### Ti2ZnCuSi4 (P-4m2): finding the biaxial strain in the (110) plane that gives a chosen mean nearest-neighbour distance

For Ti2ZnCuSi4 (P-4m2) I wanted the biaxial strain in the (110) plane at which the mean nearest-neighbour distance reaches 2.5156 Å, within 0.0005 Å. I searched for it with PET-OMAD-S calculations in UPET. The available settings are 0, +1.2, +2.4 and +3.6 %. No runs are possible between or beyond these values.

The search began at 0 %, with a result of 2.5243 Å. My first run used a setting at one end of the available range, and its value was already too high. That left only the settings on one side, so I ran +2.4 % next, which gave 2.5207 Å.

The direction was right, but the step was too short, so the next run was at +3.6 %. It gave 2.5153 Å. Since this lies within the tolerance, no further runs were needed. The search took three runs in total.